For Si7GeC6 (Cm) we seek the pressure that brings its volume per atom to 11.59 Å³, allowing a tolerance of 0.03 Å³. The calculations are run with PBEsol in GPAW. The settings at which a run can be made are 0, 2, 4 and 8 GPa, and none besides.

We begin at 0 GPa and obtain 11.85 Å³. It is known that pressure lowers the volume per atom. With the present result too high, that points us towards 4 GPa, and the calculation there gives 11.58 Å³. This lies within the tolerance, so we are finished after two runs.